Among 12 films with (100) faces, the workflow searches for one with an ionisation energy of 6.2 eV within 0.1 eV. The ionisation energy is obtained from HISS calculations in the unnamed plane-wave code, one candidate at a time. Before these calculations, the structures had been relaxed with a different method, HSE06.

Before the search begins, the band gap of each candidate is taken from earlier calculations and listed in the table that follows.

| candidate | crystal structure | film | band gap (eV) |
|---|---|---|---|
| TeO2(100) | P2_12_12_1 | 10.7 Å | 4.506 |
| Ag3AsS4(100) | Pmn2_1 | 11.6 Å | 2.802 |
| Cd2SiSnP4(100) | I-4 | 11.5 Å | 1.712 |
| Ga2O3(100) | Pbcn | 7.4 Å | 5.145 |
| TaZn2N3(100) | Cmc2_1 | 14.6 Å | 3.978 |
| ZnP2(100) | Pna2_1 | 13.8 Å | 2.471 |
| Sr2TiO4(100) | I4/mmm | 5.8 Å | 3.893 |
| GaAg2BS4(100) | I-4 | 5.5 Å | 3.016 |
| SrS3(100) | Aea2 | 16.9 Å | 2.663 |
| SrAlGaSe4(100) | P4/nbm | 11.5 Å | 3.482 |
| Ba2HfSe4(100) | I4/mmm | 10.2 Å | 2.284 |
| CdSn4Se5(100) | I4/m | 9.3 Å | 1.167 |

The choice of candidates is guided by earlier results for films with (100) faces: there, a larger band gap mostly comes with a higher ionisation energy.

Starting with Ga2O3(100), the calculated ionisation energy is 8.1 eV.

Because the value is too high, the search turns to GaAg2BS4(100), which has a smaller band gap (3.016 eV). The calculation gives 6.2 eV.

This crystal is the one that was looked for, so the search ends here.